The task is to find the pressure at which TiFe2BiO6 (R3) has a volume per atom of 12.022 Å³, give or take 0.020 Å³. We use PET-OMat-S in UPET and try one setting after another. Only 0, 1.5, 3 and 6 GPa are available as settings for the runs, and any answer must be chosen from among them.

To get started, we calculate at 0 GPa and obtain 12.157 Å³.

Since the result so far is too high and since pressure lowers the volume per atom, the sensible next step is 3 GPa. Running it gives 11.894 Å³.

Using a straight line through the last two points, we estimate that the target lies at about 1.5 GPa. The run at 1.5 GPa, the nearest available setting, yields 12.021 Å³.

This is close enough to 12.022 Å³ to count as a match, so no further runs are needed. In total we made three runs.